**Among crystals that contain germanium, one with the right volume per atom**

Which of 15 crystals that contain germanium has a volume per atom of 22.3 Å³, within 0.6 Å³? To find out, the volume per atom is calculated with r2SCAN+rVV10 in VASP, one candidate at a time. What is known in advance is the mean atomic mass of each candidate, given in the following table.

```
candidate           mean atomic mass (u)
Cs2GeCl6 (Fm-3m)                    61.2
Ge3Sn (Imm2)                        84.1
Si5Ge3 (P-43m)                      44.8
GeSn2C (P-6m2)                      80.5
GeTe (Cmcm)                        100.1
Ge2C3 (R3m)                         36.3
GeSb2Se4 (R3m)                      90.3
Mo3Ge2Sn3C4 (P3m1)                  69.8
Ge3N2 (R3m)                         49.2
GeSn (rock salt)                    95.7
ScGe2SbTe5 (R3m)                   105.6
GeSnS2 (Pmc2_1)                     63.9
Ge2SeS (Pmc2_1)                     64.1
Mg2Ge2Te3Se3 (Cm)                   81.4
Ge2TeSe (P4/mmm)                    88.0
```

The search is guided by earlier results for crystals that contain germanium, in which a higher mean atomic mass usually came with a larger volume per atom.

The search starts with Ge2TeSe, whose volume per atom turns out to be 24.2 Å³.

Since the result is too high, the search turns to Mg2Ge2Te3Se3, whose mean atomic mass is lower at 81.4 u. Its result is 26.8 Å³.

Contrary to the rule of thumb, Mg2Ge2Te3Se3 lands further from the target, a sign that mean atomic mass alone does not decide the outcome. We go on. Since the result is too high, the search turns to Ge2SeS, whose mean atomic mass is lower at 64.1 u. Its result is 22.3 Å³.

This is the crystal the search was looking for, found after three runs.